## Search over biaxial strain in the (100) plane for a target in-plane stress of As3N5 (Imm2)

For As3N5 (Imm2), the question was at which biaxial strain in the (100) plane its in-plane stress would equal -2.33 GPa, within 0.40 GPa. It was answered with r2SCAN calculations run in VASP 6.6.1. The settings open to the runs were limited to -2.4, -1.2, +1.2 and +2.4 %.

A first run was made at +1.2 %, giving 1.94 GPa. The value so far was too high. Since more stretching needs more tensile stress, the next run used -2.4 %, which gave -4.92 GPa. A straight line through the last two runs reached the target at about -1.0 %. The nearest available setting was -1.2 %, which gave -2.26 GPa. That value was close enough to -2.33 GPa, and the search stopped there, having taken three runs.

The table below lists all runs described above, in the order in which they were made.

```
strain (%)  in-plane stress (GPa)
1.2                          1.94
-2.4                        -4.92
-1.2                        -2.26
```